For InAs (zinc blende), the mean nearest-neighbour distance is to reach 2.6483 Å, within 0.0009 Å. The biaxial strain in the (001) plane needed for this is found with PBEsol calculations in SIESTA 5.4.2. Values can be obtained at -2.4, -1.6, -0.8 and 0 %, but not in between.

The first setting is 0 %. It gives 2.6538 Å.

The result so far is too high. Since stretching a crystal usually moves its atoms apart, the next setting is -0.8 %. It gives 2.6479 Å. This is within the tolerance. The search ends here.